Question: at which biaxial strain in the (001) plane does the in-plane stress of BaSrRhO4 (I4mm) come to −4.3 GPa, within 0.7 GPa? I answer it with PBEsol calculations in VASP. I have no settings other than -2.4, -1.2, +1.2 and +2.4 % to work with.

The first run, at +1.2 %, gives 3.3 GPa. I need to correct a value that is too high. Given that more stretching needs more tensile stress, the setting to try is −2.4 %. It yields −8.3 GPa. A straight line through the last two runs reaches the target at about −1.2 %. The nearest setting available is −1.2 %, which gives −3.9 GPa. That meets the target of −4.3 GPa, and I end the search.